# Search among crystals of three elements for a given minimum direct gap

I want to find which of the 10 crystals of three elements reaches a minimum direct gap of 0.94 eV, within 0.10 eV. To answer this I calculate one candidate at a time with mBJ in VASP. The crystal structures were relaxed beforehand with HSE06.

The mean atomic mass is already known for every candidate and is listed below.

| candidate | mean atomic mass (u) |
|---|---|
| LaAuO2 (Pnnm) | 92 |
| LaYO3 (cubic perovskite) | 55 |
| AlCuO2 (P6_3/mmc) | 31 |
| MgWN2 (P6_3/mmc) | 59 |
| SrSnO3 (Imma) | 51 |
| Ga2TeSe (Ima2) | 87 |
| ZrSiO4 (F-43m) | 31 |
| GeSnO3 (cubic perovskite) | 48 |
| ZnSiAs2 (I-42d) | 61 |
| LaInO3 (cubic perovskite) | 60 |

Earlier results for crystals of three elements show that those with a higher mean atomic mass mostly have a smaller minimum direct gap. This relation guides the choice among the candidates.

The first candidate is LaYO3, with a minimum direct gap of 1.89 eV.

The value lies above the target, which points to a higher mean atomic mass. The next candidate is ZnSiAs2, with 61 u, and it yields 1.81 eV.

Since the result is above the target, I picked a crystal with a higher mean atomic mass: Ga2TeSe, at 87 u. It gives 0.35 eV.

I am closing this search without a match after three runs. To reach 0.94 eV, the results and the search rule put the required mean atomic mass between 61 u and 87 u, and I have no untried candidate in that interval. The nearest result came from Ga2TeSe, with 0.35 eV.